## Choosing from crystals of space group P6_3mc by mean nearest-neighbour distance

Which of 9 crystals of space group P6_3mc has a mean nearest-neighbour distance of 2.4087 Å, within 0.0300 Å? I calculated the mean nearest-neighbour distance for one candidate at a time, using SevenNet-l3i5+D3(BJ) in SevenNet 0.13.0.

The table gives the known mean atomic mass of each candidate.

| candidate | mean atomic mass (u) |
|---|---|
| Ga2SeS | 62.62 |
| GaInTe2 | 109.94 |
| MgIn2S4 | 54.60 |
| ZnSe | 72.18 |
| HgCdSe2 | 117.74 |
| Ga2InP3 | 57.86 |
| SiC | 20.05 |
| GaSe | 74.35 |
| HfSiC2 | 57.65 |

Earlier results for crystals of space group P6_3mc show that those with a higher mean atomic mass mostly have a larger mean nearest-neighbour distance. I used this to choose the candidates.

For ZnSe, the first candidate, the result is 2.4527 Å. Since the value is too high, the next choice is Ga2SeS, whose mean atomic mass is lower at 62.62 u. The result is 2.4120 Å. This is the crystal in question. The search is finished after two runs.